Of 12 crystals that contain aluminium, the one whose elastic constant C12 equals 41.0 GPa to within 4.0 GPa is to be identified. Calculations are done singly, with PET-OMat-S using UPET 0.3.1.

For each candidate, the volume per atom is available from earlier work and is summarised here.

| candidate | structure | volume per atom (Å³) |
|---|---|---|
| ScAlGaN3 | I4mm | 10.05 |
| AlGaCu2Te4 | I-4 | 28.10 |
| Al2NiAg | R3m | 15.00 |
| TiAl2Ag | Heusler | 16.38 |
| ThAl2Au2 | P4/nmm | 20.38 |
| AlCo4W | F-43m | 11.80 |
| Al2AuPd | Heusler | 15.41 |
| TiAlCu | I4mm | 14.55 |
| Zr4AlN3 | P6_3/mmc | 14.34 |
| GaAlAs2 | P-4m2 | 23.68 |
| Al3CoNiRu | P3m1 | 12.41 |
| HfTa3Al2C2 | P3m1 | 15.02 |

Previous results for crystals that contain aluminium point to an opposing tendency, namely that a larger volume per atom mostly accompanies a lower elastic constant C12. This informs the choice.

For Zr4AlN3, the first candidate, the calculation gave 103.6 GPa.

The value lies above the target. The next calculation was for ThAl2Au2, which has a larger volume per atom (20.38 Å³), and the result was 72.5 GPa.

Drawing a straight line through the previous two results pointed to a volume per atom of about 26.50 Å³. Among those left, AlGaCu2Te4 (28.10 Å³) was closest. Its result was 39.2 GPa.

This identifies the crystal in question, and no further candidates were examined.